### Density of Ta (bcc) as a function of biaxial strain in the (001) plane

We sought the biaxial strain in the (001) plane at which the density of Ta (bcc) reaches 17.108 g/cm³ within 0.010 g/cm³, using PBEsol calculations in the unnamed plane-wave code. Calculations are available only at the following settings: -0.5, 0, +0.5 and +1 %.

The first setting, 0 %, gives a value of 17.031 g/cm³.

It is known that stretching a crystal usually lowers its density. As the value so far was too low, the search moved to -0.5 %, where the result was 17.108 g/cm³.

The tolerance is thus satisfied, and the search terminates after two runs.